For GaMo3 (Pm-3n), we seek the pressure at which the volume per atom comes to 15.08 Å³ within 0.02 Å³, using PBE calculations in VASP 6.6.1. Calculations are available only at 0, 1.5, 3 and 4.5 GPa, so the answer must be chosen from these settings.

The search begins at 0 GPa with a value of 15.32 Å³. The value so far is too high. Since pressure lowers the volume per atom, the next run uses 1.5 GPa, which gives 15.22 Å³. A straight line through the two latest results gives about 3.6 GPa for the target. The nearest available setting, 3 GPa, yields 15.12 Å³. Still short of the target, the search continues in the same direction at 4.5 GPa, which yields 15.03 Å³. Between the neighbouring settings 3 GPa and 4.5 GPa the result crosses 15.08 Å³, but no available setting lands within the tolerance. The closest is 3 GPa, at 15.12 Å³. A linear estimate puts the crossing at about 3.7 GPa.